I search for the pressure that gives CaCuSO (Pmmm) a change in volume per atom of -17.932 % (tolerance 0.600 %), calculating with PBEsol in CP2K 2026.2. Runs are possible at 5, 10, 15 and 20 GPa only, so I have to work with those points.

Starting point: 5 GPa, giving -6.061 %. My first run was at one end of the range of settings, and its value came out too high. That leaves only settings on one side, so I ran 15 GPa next. It gives -14.450 %.

Taking the last two points as a straight line puts the target at roughly 19.2 GPa, so I go to 20 GPa, the nearest setting. It gives -17.575 %. The result matches the target of -17.932 % closely enough, so I end the search.